# Looking for the share of Si replaced by Sb that gives CaSi (Cmcm) the wanted lattice parameter a

At which share of Si replaced by Sb does the lattice parameter a of CaSi (Cmcm) come to 4.5278 Å, give or take 0.0010 Å? We answer this with MACE-MPA-0 runs in MACE 0.3.16. The available settings are limited to 0, 6.25, 12.5 and 25 %, and the answer must be sought among these.

The first run, at 12.5 %, gives 4.5132 Å. That falls short, but one run isn't enough to pick a direction. At 0 % we get 4.4995 Å. From a straight line through the two latest results, the target should be near 25.8 %. At 25 %, the closest option, the result is 4.5274 Å. That matches 4.5278 Å within the tolerance. Search finished.